Which biaxial strain in the (0001) plane gives BiSbTe2 (P3m1) the wanted mean nearest-neighbour distance

I looked for the biaxial strain in the (0001) plane at which the mean nearest-neighbour distance of BiSbTe2 (P3m1) comes to 3.0389 Å, within 0.0010 Å, using MACE-MPA-0+D3(BJ) in MACE. Settings other than -3.6, -2.4, -1.2 and 0 % cannot be run.

I started at −1.2 %, which gives 3.0546 Å. The value so far is too high. Since stretching a crystal usually moves its atoms apart, the next run was −2.4 %, which gave 3.0465 Å.

The linear estimate from the last two runs is about −3.5 %. The closest setting available is −3.6 %, giving 3.0392 Å. This lies within the tolerance of the target, which ends the search.